**Strain normal to the plane of Na2S (antifluorite) as a function of biaxial strain in the (110) plane**

The task is to find the biaxial strain in the (110) plane at which the strain normal to the plane of Na2S (antifluorite) reaches −0.9 %, within 0.2 %. PBEsol calculations in VASP provide the answer. The available runs cover -3, -1.5, +1.5 and +3 % and no settings in between.

The search begins at +3 %, which gives −1.9 %. The current result is too low, and a crystal that is stretched in a plane usually gets thinner across it. The search therefore tries −1.5 % next and obtains 1.0 %. A straight line through the last two runs reaches the target at about +1.4 %. The nearest available setting is +1.5 %, which gives −1.0 %. The result lies within the tolerance, which ends the search after three runs.

The table below lists every run described above, in the order we made them.

| strain (%) | normal strain (%) |
|---|---|
| 3 | −1.9 |
| −1.5 | 1.0 |
| 1.5 | −1.0 |